Among 15 crystals of space group Immm, one with a Debye temperature of 262 K, within 30 K, is to be found. Candidates are calculated one by one with r2SCAN in the unnamed code. For each candidate, the mean nearest-neighbour distance is available from earlier calculations, as listed here.

| candidate | mean nearest-neighbour distance (Å) |
|---|---|
| AlIn2N3 | 2.17 |
| Li2Ag2SO | 2.08 |
| Sc4GaN5 | 2.20 |
| Sn3Se2S | 2.95 |
| PdW2B2 | 2.07 |
| Ge3Se2S | 2.75 |
| Sc2Se3 | 2.69 |
| La5As4P | 3.08 |
| KAg2Cl3 | 2.76 |
| AlIn2Fe3Co6 | 2.47 |
| Ir3RuO8 | 1.95 |
| VCu2 | 2.45 |
| Al2Se3 | 2.51 |
| Sc3Ga2N5 | 2.15 |
| Sc4AlN5 | 2.18 |

Earlier calculations on crystals of space group Immm show that the Debye temperature mostly decreases as the mean nearest-neighbour distance increases. This rule, which we apply only to crystals of space group Immm, guides the choice.

A calculation for VCu2 comes first and yields 367 K.

We are above the target, so we move to Sc2Se3, with a larger mean nearest-neighbour distance of 2.69 Å. Its result is 319 K.

A straight line through the last two results puts the target at a mean nearest-neighbour distance of about 2.97 Å. Of the remaining crystals, Sn3Se2S comes nearest (2.95 Å), and it gives 255 K.

This crystal meets the requirement, and we stop here after three runs.